Target: a lattice parameter b of 8.76 Å for CdCu2SnTe4 (I-42m), within 0.05 Å. Calculations with PET-OMAD-S in UPET search over share of Te replaced by S. The search is limited to runs at 0, 12.5, 50, 75 and 100 %.

Starting at 50 % gives 8.25 Å. This is below the target. To find the direction, a second run follows at 0 %, giving 8.78 Å. That meets the target of 8.76 Å within tolerance. The search stops here, after two runs.